# The biaxial strain in the (100) plane that gives ZnSiO3 (Ibam) a chosen band gap

Calculations with PBEsol, run in VASP 6.6.1, were used to find the biaxial strain in the (100) plane that brings the band gap of ZnSiO3 (Ibam) to 3.51 eV, allowing a deviation of 0.01 eV. Calculations for this entry are available only at -2, -1, 0, +1 and +2 %.

Starting at −2 %, the calculation gives 3.59 eV. Too high at the extreme setting, so the next run moves inward. At −1 % the result is 3.51 eV. This result lies within the tolerance, and the search ends.